This search looks for the pressure that brings the Debye temperature of MgAg (CsCl type) to 333.48 K within 2.00 K, using VASP with PBEsol. Only the following settings are available for runs: 0, 2.5, 5 and 10 GPa.

To begin, we calculate at 0 GPa. The result is 289.99 K.

With the first run at the end of the range already too low, every remaining candidate lies on one side. The workflow picks 2.5 GPa and obtains 302.38 K.

From the last two runs, a linear estimate lands at about 8.8 GPa. The closest setting we have is 10 GPa. There the value is 334.05 K.

The result falls within the tolerance, which completes the search.

The runs described above are collected below in the order they were made.

| pressure (GPa) | elastic Debye temperature (K) |
|---|---|
| 0 | 289.99 |
| 2.5 | 302.38 |
| 10 | 334.05 |